This search covers 11 crystals of two elements. It looks for a band gap of 3.5 eV, within 0.2 eV. Each run is a TASK calculation in VASP for a single candidate. The geometries come from a prior relaxation with r2SCAN+rVV10.

The mean atomic mass is available for all candidates. The table shows it.

| candidate | structure | mean atomic mass (u) |
|---|---|---|
| MgC2 | rutile | 16.11 |
| MoTe2 | P6_3/mmc | 117.05 |
| SnS | Cmcm | 75.38 |
| PbO | Pbcm | 111.60 |
| ReTe2 | P6_3/mmc | 147.14 |
| CaO | rock salt | 28.04 |
| Ga2Se3 | Pnma | 75.27 |
| CdO | rock salt | 64.20 |
| ZnS | rock salt | 48.72 |
| WTe2 | P6_3/mmc | 146.35 |
| GeH4 | P2_12_12_1 | 15.33 |

Earlier results for crystals of two elements show a trend. Those with a higher mean atomic mass mostly have a smaller band gap. This guides the choice of candidates.

1. Run 1: WTe2. Result: 1.1 eV.
2. The result falls short. The search moves to a lower mean atomic mass. The candidate is PbO, at 111.60 u. The result is 3.4 eV.

This is the crystal looked for. The search concludes.